Which of the 8 crystals with the fluorite structure has a Fermi velocity of 7.00 ×10⁵ m/s? A result within 0.20 ×10⁵ m/s is accepted, and the Fermi velocity is obtained for each candidate separately from LDA calculations in FLEUR. The calculations were performed on structures previously relaxed with r2SCAN. The search is guided by the mean atomic mass, which is known for each candidate and given in the table below.

| candidate | mean atomic mass (u) |
|---|---|
| LuH2 | 59.00 |
| CoSi2 | 38.37 |
| AuO2 | 76.32 |
| IrSi2 | 82.80 |
| ScH2 | 15.66 |
| NiSi2 | 38.29 |
| CaSi2 | 32.08 |
| TiH2 | 16.63 |

The selection is guided by earlier results for crystals with the fluorite structure, in which a higher mean atomic mass mostly accompanies a higher Fermi velocity.

The search is begun with IrSi2, for which 7.94 ×10⁵ m/s is obtained.

As the result is too high, LuH2 is taken next, its mean atomic mass of 59.00 u being lower. The calculation gives 7.02 ×10⁵ m/s.

This crystal meets the target within the tolerance, and no further candidates are examined after two runs.